This record covers a search among 13 crystals that contain nickel for a density of states near the Fermi level of 0.75 states/eV per atom within 0.05 states/eV per atom. The density of states near the Fermi level of each candidate was calculated individually, using optB88-vdW in SIESTA. Earlier calculations had given the following values of mean nearest-neighbour distance for the candidates.

```json
[
  {"candidate": "CoNi2Sn", "structure": "Heusler", "mean nearest-neighbour distance (Å)": 2.5888},
  {"candidate": "Ni2CuSn", "structure": "Heusler", "mean nearest-neighbour distance (Å)": 2.6036},
  {"candidate": "TiNi", "structure": "CsCl type", "mean nearest-neighbour distance (Å)": 2.5986},
  {"candidate": "FeNi3", "structure": "Cu3Au type", "mean nearest-neighbour distance (Å)": 2.5035},
  {"candidate": "TiVNiGe", "structure": "Pmn2_1", "mean nearest-neighbour distance (Å)": 2.5236},
  {"candidate": "TiNiSb", "structure": "half-Heusler", "mean nearest-neighbour distance (Å)": 2.5840},
  {"candidate": "Co3NiSi3Ge", "structure": "Pm", "mean nearest-neighbour distance (Å)": 2.2985},
  {"candidate": "Co2NiRu", "structure": "P4/mmm", "mean nearest-neighbour distance (Å)": 2.5381},
  {"candidate": "TaGaNi3Cu3", "structure": "Pmmm", "mean nearest-neighbour distance (Å)": 2.5260},
  {"candidate": "Ni3Pd2PtSi3", "structure": "Pm", "mean nearest-neighbour distance (Å)": 2.3644},
  {"candidate": "NiCu3Se2S2", "structure": "Cmm2", "mean nearest-neighbour distance (Å)": 2.3003},
  {"candidate": "NiMo", "structure": "CsCl type", "mean nearest-neighbour distance (Å)": 2.5925},
  {"candidate": "ZrHfNi4Si4", "structure": "Cmmm", "mean nearest-neighbour distance (Å)": 2.4005}
]
```

The choice was guided by earlier results for crystals that contain nickel, among which a larger mean nearest-neighbour distance mostly went with a higher density of states near the Fermi level.

1. The search started with TiNi, which gave 1.40 states/eV per atom.
2. Too high. The next candidate, ZrHfNi4Si4, had a smaller mean nearest-neighbour distance (2.4005 Å) and gave 0.54 states/eV per atom.
3. To bring the value up, a larger mean nearest-neighbour distance was needed. FeNi3, at 2.5035 Å, was calculated and returned 0.76 states/eV per atom.

The result met the target of 0.75 states/eV per atom within the tolerance, so this was the crystal being sought.